Minimum direct gap of BaZrS3 (Pnma) as a function of biaxial strain in the (100) plane

Exercise: at which biaxial strain in the (100) plane does the minimum direct gap of BaZrS3 (Pnma) reach 0.60 eV, within 0.01 eV? We answer this with LDA calculations in SIESTA 5.4.2. Before the calculations, each structure was relaxed using r2SCAN. Consider only 0, +1, +2 and +3 %, since runs at any other setting are not possible here.

The first run, at 0 %, gives 0.58 eV. The first value is too low, and it was obtained at an end of the range. Only one direction is left. Setting +2 % gives 0.64 eV. A straight line through the last two runs reaches the target at about +0.7 %. The nearest available setting is +1 %, which gives 0.60 eV. The tolerance is satisfied, and the search is complete.